I am searching for the biaxial strain in the (001) plane that brings the volume per atom of Sr2ZrRuO6 (I4/m) to 12.508 Å³, within 0.040 Å³. Each run is a PBEsol calculation in CP2K. The settings open to me are -4.5, -3, -1.5 and 0 %, and nothing else.

Starting at −1.5 %, I get 12.752 Å³.

The current value is too high, and stretching a crystal usually gives it more volume. That points me to −3 %, which came out at 12.495 Å³.

Close enough to 12.508 Å³. Search done.